To identify which of 11 films with (110) faces has an ionisation energy of 4.129 eV within 0.100 eV, we compute the ionisation energy of individual candidates sequentially with PBEsol in VASP. For each candidate, the mean nearest-neighbour distance has been determined in earlier calculations. These values are collected below.

| candidate | crystal structure | film | mean nearest-neighbour distance (Å) |
|---|---|---|---|
| BiVO4(110) | I4_1/amd | 10.3 Å | 1.807 |
| LiCuCl2(110) | – | 7 Å, Cu at the surface | 2.296 |
| ZnSe(110) | zinc blende | 15.9 Å | 2.414 |
| Ti2Rh2AsP(110) | – | 8 Å, P at the surface | 2.421 |
| BeSe(110) | zinc blende | 10.9 Å | 2.187 |
| SiS2(110) | I-42d | 13.3 Å | 2.100 |
| GdN(110) | rock salt | 7.0 Å | 2.236 |
| CsRbPt3S4(110) | Fmm2 | 5.5 Å | 2.495 |
| Ga3AsP2(110) | Cmc2_1 | 11.4 Å | 2.344 |
| LiCl(110) | rock salt | 7.2 Å | 2.365 |
| SnPb4Se5(110) | I4/mmm | 6.1 Å | 2.797 |

Earlier results for films with (110) faces show that those with a larger mean nearest-neighbour distance mostly have a lower ionisation energy. This tendency guides the choice of candidates.

For the first candidate, CsRbPt3S4(110), the calculation yields 3.471 eV.

The value lies below the target. The next candidate, ZnSe(110), has a smaller mean nearest-neighbour distance of 2.414 Å and gives 5.653 eV.

The linear estimate based on the preceding two results gives a mean nearest-neighbour distance of roughly 2.471 Å. We therefore calculate Ti2Rh2AsP(110) (2.421 Å), the closest remaining candidate, and obtain 4.032 eV.

Its result meets the target of 4.129 eV, so this is the crystal that was looked for.